This workflow searches 12 crystals of three elements for an effective electron mass of 0.56 mₑ, accepting results within 0.02 mₑ. Each candidate is calculated in turn with optB88-vdW in CP2K. The geometries used here were obtained from an earlier relaxation with PBE. Earlier calculations give the following values of band gap for the candidates.

```
candidate           band gap (eV)
Si4SnC5 (R3m)               0.722
Al4PN3 (Pm)                 0.624
BaClF (P4/nmm)              5.431
Al3InAs4 (R3m)              0.771
Si4SnC5 (P3m1)              1.199
Mg2Pb3Se5 (I4/mmm)          0.696
CaClF (P4/nmm)              5.620
SrClF (P4/nmm)              5.944
Li2TiO3 (C2/c)              2.475
Sc5Al3N8 (P2/m)             0.565
K3GaP2 (C2/c)               1.159
MgZn5O6 (P31m)              1.119
```

The choice of candidate is guided by earlier results for crystals of three elements: in these, the band gap and effective electron mass mostly rise together, so a larger band gap points to a larger effective electron mass.

First, MgZn5O6 is calculated, giving 0.18 mₑ. Since the value is too low, BaClF is tried next because of its larger band gap of 5.431 eV. Its result is 0.57 mₑ. This crystal meets the target of 0.56 mₑ, which concludes the search after two runs.